# Thickness of a hydrogen-capped film with (100) faces and the band gap of SiSn (Pmma)

For SiSn (Pmma), we look for the thickness of a hydrogen-capped film with (100) faces at which the band gap equals 0.706 eV within a tolerance of 0.060 eV. The answer is found by running LDA calculations in Quantum ESPRESSO at several settings. Calculations in this data set can be run only at 4.1, 8.3, 12.4 and 16.6 Å, and no intermediate settings are available.

The search begins at 8.3 Å, where the result is 1.036 eV. The value is above the target. Since one run alone does not tell in which direction to go, a second one follows at 12.4 Å, giving 0.723 eV. The result falls within the tolerance around the target 0.706 eV, which ended the search after two runs.